Among 11 crystals that contain lanthanum, a crystal with an elastic constant C33 of 194.94 GPa, within 10.00 GPa, was sought. Candidates were calculated one after another using PBEsol in the unnamed code.

The following values of volume per atom, one per candidate, came from earlier calculations.

| candidate | volume per atom (Å³) |
|---|---|
| LaMnAs (P4/nmm) | 19.910 |
| La2HS2F (P-6m2) | 18.176 |
| LaAl2GaO6 (R3) | 10.382 |
| La2O3 (P-4m2) | 18.152 |
| LaAl2BiO6 (P-3m1) | 13.105 |
| LaScPb (I4/mmm) | 29.194 |
| La5Pb3Br (P6_3/mcm) | 30.959 |
| LaLuO3 (P-6m2) | 19.603 |
| La2Ni2Sn (P4/mbm) | 21.496 |
| LaAgSeO (P3m1) | 22.847 |
| LaScAlGaO6 (R3) | 10.784 |

The choice was guided by earlier results for crystals that contain lanthanum: in most of them, a larger volume per atom came with a lower elastic constant C33.

La2HS2F was calculated first and gave 119.97 GPa.

Since the last result fell short of the target, LaScAlGaO6 was tried next, as its volume per atom of 10.784 Å³ was smaller. It gave 276.85 GPa.

The last two results, joined by a straight line, suggested a volume per atom of about 14.644 Å³. The next run was therefore for LaAl2BiO6, at 13.105 Å³, and gave 251.91 GPa.

A straight line through the last two results gave about 18.407 Å³ for the volume per atom at the target. The candidate left closest to this was La2O3, at 18.152 Å³, and it gave 161.91 GPa.

The search ended without a match. Based on the results so far and the rule that guided the search, the wanted crystal was expected to have a volume per atom between 13.105 Å³ and 18.152 Å³, but none of the untried candidates fell in that range. The closest result was that of La2O3, at 161.91 GPa.